Identification of a crystal with a specified mean nearest-neighbour distance among crystals of four elements

The aim is to identify, among 10 crystals of four elements, one with a mean nearest-neighbour distance of 2.0015 Å within 0.0200 Å. The candidates are calculated one after the other with PBEsol in VASP 6.6.1. For all candidates the mean atomic mass is known in advance. The values are given in the following table.

| candidate | mean atomic mass (u) |
|---|---|
| Sr2TaBiO6 (P2_1/c) | 66.1 |
| Al5InAs2N4 (Cm) | 38.0 |
| Zr2HfNbSi4 (Pmm2) | 70.8 |
| Sr3Hf2TaO9 (P-3m1) | 63.0 |
| Zn4Cd4Te5Se3 (Pm) | 99.1 |
| Ta3Co3SiGe2 (P-6) | 99.2 |
| Al2InAuP4 (Pmm2) | 61.2 |
| TiAlCuPt (P4mm) | 83.4 |
| Li3AlGa2O6 (P-31m) | 23.6 |
| Ta5NbV2S12 (P321) | 74.2 |

In earlier results for crystals of four elements, the mean nearest-neighbour distance mostly rises with the mean atomic mass, a higher mean atomic mass going with a larger mean nearest-neighbour distance. This trend guides the selection.

The calculation is first performed for Ta5NbV2S12, yielding a mean nearest-neighbour distance of 2.4067 Å.

This result is too high, so a crystal with a lower mean atomic mass is taken next: Al5InAs2N4, with a mean atomic mass of 38.0 u. It gives 2.0263 Å.

A crystal with a lower mean atomic mass is needed because the last value is too high. The choice falls on Li3AlGa2O6 (mean atomic mass 23.6 u), which gives 2.0010 Å.

The result lies within the tolerance of the target, so this is the crystal that was looked for, and the search is concluded after three runs.